Dependence of the density of Hf3P2S3 (P-62m) on biaxial strain in the (0001) plane

Calculations with PET-MAD-S 1.6 in UPET are used to find the biaxial strain in the (0001) plane that gives Hf3P2S3 (P-62m) a density of 8.1 g/cm³, with a tolerance of 0.1 g/cm³. Runs are available at -4.5, -3, -1.5 and 0 % and at no intermediate or further settings.

The run at 0 % is the first and gives 7.4 g/cm³. It is known that stretching a crystal usually lowers its density. With the current value too low, this points to -1.5 % as the next setting. The run gave 7.6 g/cm³. From the last two runs, a linear estimate gives roughly -5.3 %. The next run is therefore at -4.5 %, the nearest possible setting, and gives 8.0 g/cm³. This is sufficiently close to the target of 8.1 g/cm³, so the search ends after three runs.